Consider Si (Ia-3). Calculations with PBEsol in SIESTA 5.4.2 are used to find the pressure at which its maximum zone-centre phonon frequency without LO shift equals 505.59 cm⁻¹, to within 2.00 cm⁻¹. In this exercise the calculations can be carried out only at the settings 0, 1.5, 3 and 4.5 GPa, so the answer must be chosen from among these values.

Starting at 3 GPa, we find 491.34 cm⁻¹. This is too low, and a single run does not tell us which way to go, so we make a second run at 0 GPa. It gives 466.72 cm⁻¹. Drawing a straight line through the last two results, we expect the target near 4.7 GPa. We therefore run at 4.5 GPa, the closest setting available, and obtain 504.48 cm⁻¹. This is within the tolerance of the target, so the search ends here.